Calculations with PBEsol in VASP 6.6.1 were made for one candidate after another, to find among 9 crystals that contain hafnium one with a formation energy of −3.18 eV/atom within 0.10 eV/atom. Earlier calculations had already given the mean nearest-neighbour distance of every candidate. These values were as follows.

```
candidate   structure  mean nearest-neighbour distance (Å)
NaLaZrHfO6         Cm                                 2.13
HfRuPb2O6       Fm-3m                                 2.15
ZrHf2SiO8        C222                                 1.91
Zr3Hf3O2         P312                                 2.23
HfSnSe2S2          P1                                 2.59
Hf2GeSnO8        Pmmm                                 1.97
BaSrZrHfO6   P4_2/mmc                                 2.24
Hf4ZnAl6Ag       C2/m                                 2.74
ScHfFe4         F-43m                                 2.56
```

Since earlier results for crystals that contain hafnium had mostly paired a larger mean nearest-neighbour distance with a higher formation energy, this relation was used to pick the next candidate. The first candidate, HfSnSe2S2, gave a formation energy of −0.80 eV/atom. The result exceeded the target, and NaLaZrHfO6, whose mean nearest-neighbour distance was 2.13 Å, was chosen for its smaller mean nearest-neighbour distance. It gave −3.33 eV/atom. A linear estimate from the last two results placed the target near a mean nearest-neighbour distance of 2.16 Å. The closest remaining candidate was HfRuPb2O6, at 2.15 Å, which gave −1.85 eV/atom. The search ended without a match. From the results so far and the rule that guided the search, the wanted crystal was expected to have a mean nearest-neighbour distance between 2.13 Å and 2.15 Å, but none of the untried candidates fell in that range. The closest result was that of NaLaZrHfO6, at −3.33 eV/atom.